We want to know the biaxial strain in the (001) plane for which the strain normal to the plane of WMo2 (C2/m) comes to 1.711 % within 0.200 %. Calculations with PBEsol, carried out in GPAW 26.7.0, will tell us. You are limited to the settings -2, -1, +1 and +2 %, and no runs can be made at values in between.

A first run at -1 % gives a value of 0.876 %.

Our current result is too low, and we know that a crystal that is stretched in a plane usually gets thinner across it. This tells us which side of the range to search, and the next run, with -2 %, gives 1.792 %.

This meets the target of 1.711 % within the tolerance, and the search is complete.